Mean nearest-neighbour distance of TiAl6Mo (C2/m) as a function of thickness of a film with (010) faces

The aim is to find the thickness of a film with (010) faces at which TiAl6Mo (C2/m) has a mean nearest-neighbour distance of 2.590 Å, within 0.003 Å. The mean nearest-neighbour distance is calculated with PET-OMAD-S in UPET 0.3.1. Calculations are available only at 3.8, 5.7, 7.6 and 9.5 Å.

At 7.6 Å, the first run yields 2.634 Å. The value is above the target. Since a single run gives no direction, a second run follows at 9.5 Å, with 2.639 Å. The last step went in the wrong direction, so the next run is at 5.7 Å, on the other side. It gives 2.631 Å. This step was in the right direction but too short. Continuing to 3.8 Å gives 2.588 Å. The target value 2.590 Å is reached within the tolerance, which ends the search.